For MgTe (wurtzite), the thickness of a film with (10-10) faces is changed until the minimum direct gap is 2.98 eV, within 0.01 eV. All runs are done with r2SCAN+D3(BJ) in VASP. Before these calculations, the structures had been relaxed with PBE. Only the values 4, 8, 12 and 16 Å can be sampled in the calculations.

The first run, at 4 Å, gives 3.43 eV. Run one used the outermost setting, and the value came out too high. The remaining settings are all on one side. The search moved to 8 Å. This run gave 3.04 eV. The last step went the right way but not far enough. The next run is at 12 Å, further on, and gives 3.00 eV. Not far enough yet. Continuing in the same direction, the run at 16 Å gives 2.98 eV. The value is within the tolerance. No further runs are needed. The search took four runs.